PBEsol calculations in SIESTA are used to find the pressure that gives Fe3NiN (Pm-3m) a maximum atomic spin moment of 2.090 μB. A result within 0.010 μB counts as a match. Only 0, 1.5, 3, 4.5 and 6 GPa can be used as settings.

The first calculation is done at 0 GPa. It gives 2.274 μB.

The search began at the end of the range. That first value was too high. So the remaining settings all lie on one side. Next comes 1.5 GPa, which gives 2.245 μB.

The last change moved the value the right way. Going further, to 3 GPa, gives 2.151 μB.

By a straight line through the last two results, the target lies at about 4.0 GPa. 4.5 GPa is the nearest setting that can be used. It gives 2.088 μB.

This lies close enough to the target of 2.090 μB. The search stops after four runs.